# Finding the strain along [100] under uniaxial stress at which TiNiSiGe (Pm) reaches a given mean nearest-neighbour distance

Using VASP and PBEsol, we sought the strain along [100] under uniaxial stress at which the mean nearest-neighbour distance of TiNiSiGe (Pm) comes to 2.4291 Å, with a tolerance of 0.0009 Å. The possible settings are 0, +1, +2 and +3 %, and no others.

The first run, at 0 %, gives 2.4119 Å. The value so far is too low. Since stretching a crystal usually moves its atoms apart, the next setting is +1 %, which gives 2.4194 Å. A linear estimate from the last two runs puts the target at about +2.3 %, so we run the closest setting, +2 %, and get 2.4253 Å. From a straight line through the last two runs, the estimate is +2.6 %. The run at +3 %, nearest to it, gives 2.4295 Å. That is within tolerance, so no further run is needed. The search took four runs.